# Setting the in-plane stress of ZnAg2GeS4 (I-4) by varying the biaxial strain in the (001) plane

Calculations with LDA in GPAW are used to find the biaxial strain in the (001) plane at which the in-plane stress of ZnAg2GeS4 (I-4) equals 0.59 GPa within 0.10 GPa. Runs are restricted to -1.5, -0.75, +0.75 and +1.5 %, and the search is confined to these settings.

At -0.75 %, the first calculation gives -0.55 GPa.
It is known that more stretching needs more tensile stress. Because the current value is too low, the next run used +0.75 % and obtained 0.52 GPa.
This is within the tolerance. The search is complete after two runs.